Using PBEsol in VASP 6.6.1, the density of AlIn2Sb2As (P3m1) is calculated at several values of the biaxial strain in the (0001) plane until it comes to 5.28 g/cm³, within 0.01 g/cm³. Only the following settings can be run: -1.2, 0, +1.2 and +2.4 %.

The first run, at 0 %, gives 5.20 g/cm³.

So far the result is too low. From physics we know that stretching a crystal usually lowers its density. Following that, the next run is at -1.2 %, which gives 5.28 g/cm³. That is close enough to the target 5.28 g/cm³, and the search ends after two runs.